### Search for the biaxial strain in the (111) plane that gives InTe (rock salt) the wanted volume per atom

At which biaxial strain in the (111) plane does the volume per atom of InTe (rock salt) reach 29.603 Å³, within 0.050 Å³? This was determined with r2SCAN calculations in the unnamed plane-wave code. Runs are restricted to -3, -2, -1 and 0 %.

The first run, at 0 %, gives 30.221 Å³. Given that stretching a crystal usually gives it more volume, and that the value so far is too high, the next setting is -1 %. It gives 29.933 Å³. The linear estimate based on the last two runs is about -2.1 %. Running at the nearest available setting, -2 %, yields 29.631 Å³. This lies within the tolerance, so the search ends here.